### Finding the biaxial strain in the (0001) plane that gives YSc2N3 (P-3m1) a target density

To find the biaxial strain in the (0001) plane that brings the density of YSc2N3 (P-3m1) to 5.16 g/cm³ (within 0.01 g/cm³), I ran a series of MACE-MPA-0+D3(BJ) calculations with MACE 0.3.16. The settings available are -2.4, -1.6, -0.8 and 0 %. No other values can be run.

At 0 % the result is 4.96 g/cm³. At this point the result is too low. The physics helps here: stretching a crystal usually lowers its density. So −0.8 % is the sensible next step, and it returns 5.03 g/cm³.

A straight line through the last two runs reaches the target at about −2.29 %. The nearest available setting is −2.4 %, which gives 5.16 g/cm³. That meets the target within the tolerance, and the search ends here.

Here is the full list of runs, in the order I ran them:

```
strain (%)	density (g/cm³)
0	4.96
-0.8	5.03
-2.4	5.16
```